**Films with (0001) faces screened by surface energy**

Among 11 films with (0001) faces, one with a surface energy of 2.41 J/m², within 0.06 J/m², was sought. Each candidate was calculated in turn with SevenNet-l3i5+D3(BJ) in SevenNet. Values of the mean nearest-neighbour distance were available from earlier calculations for all candidates. They are collected in the table below.

| candidate | crystal structure | film | mean nearest-neighbour distance (Å) |
|---|---|---|---|
| GaInO3(0001) | R-3 | 9.4 Å | 1.9982 |
| Ge3N4(0001) | P6_3/m | 6.2 Å | 1.7886 |
| SrCd2P2(0001) | P-3m1 | 14.6 Å | 2.7014 |
| La2O3(0001) | P-3m1 | 6.2 Å | 2.4216 |
| SiO2(0001) | P3_221 | 12.7 Å | 1.6041 |
| Al2O3(0001) | R-3c | 13.0 Å | 1.8162 |
| Si3N4(0001) | P6_3/m | 5.9 Å | 1.6583 |
| AlGaO3(0001) | R-3 | 8.9 Å | 1.8614 |
| Y2O3(0001) | R-3c | 7.5 Å | 2.1677 |
| ScInO3(0001) | R-3 | 19.4 Å | 2.0787 |
| Ga2O3(0001) | R-3c | 4.5 Å | 1.8337 |

The choice of the next candidate was guided by earlier results for films with (0001) faces: in these, a larger mean nearest-neighbour distance was mostly found together with a lower surface energy.

The first calculation, for GaInO3(0001), gave a surface energy of 1.29 J/m². To raise the value, a smaller mean nearest-neighbour distance was needed. SiO2(0001), with a mean nearest-neighbour distance of 1.6041 Å, came next and gave 2.40 J/m². The search ended here, since this crystal was the one being looked for.